The aim is a minimum direct gap of 1.634 eV for MoS2 (R3m), within 0.010 eV, by changing the strain along [11-20] under uniaxial stress. Each setting was calculated with PBE+D3(BJ), using VASP. Since the calculations can only be done at 0, +1.2, +2.4 and +3.6 %, the question really comes down to which of these settings gets closest.

At 0 %, the starting point, the result is 1.786 eV.

Starting at an extreme setting has a useful consequence here: the value was too high, so every remaining candidate lies on the same side. The next run used +1.2 % and returned 1.719 eV.

If the value changed linearly, the target would be reached near +2.7 %. So the next run is at +2.4 %, the nearest setting available, giving 1.654 eV.

The direction was right and the step too small, so the next run goes further, to +3.6 %, with the result 1.606 eV.

Between +2.4 % and +3.6 % there is no setting left to try, and neither result is within the tolerance of the target. The target, 1.634 eV, lies between them. The nearest result is that of +2.4 %, 1.654 eV, and a linear interpolation puts the crossing at about +2.9 %.